## Strain along [0001] under uniaxial stress and the minimum direct gap of SnPbTeSe (R3m)

Calculations with HSE06 in PySCF 2.15.1 are used to locate the strain along [0001] under uniaxial stress at which the minimum direct gap of SnPbTeSe (R3m) equals 0.485 eV to within 0.005 eV. Before the property calculations, each structure was relaxed with rev-vdW-DF2. Runs are available only at -3.6, -2.4, -1.2 and 0 %.

At 0 %, the starting point, the result is 0.503 eV.

With the first run at an end of the range and its result too high, the remaining candidates lie on one side. -1.2 % is run next and gives 0.482 eV. The search is complete after two runs, since this value is within the tolerance.